At what biaxial strain in the (010) plane does the volume per atom of SrCu2O3 (Cmmm) reach 12.70 Å³ within 0.03 Å³? Runs with PBEsol in SIESTA 5.4.2 settle this. Calculations are available only at -3.6, -2.4, -1.2 and 0 %, so the answer must be chosen from these settings.

In the first run, at 0 %, the value obtained is 13.13 Å³. It is known that stretching a crystal usually gives it more volume. The present value is too high, so the search moves to -1.2 % and obtains 12.92 Å³.

A straight line through the last two runs reaches the target near -2.5 %. The nearest available setting, -2.4 %, gives 12.71 Å³. The target of 12.70 Å³ is thereby reached within the tolerance, after three runs in total.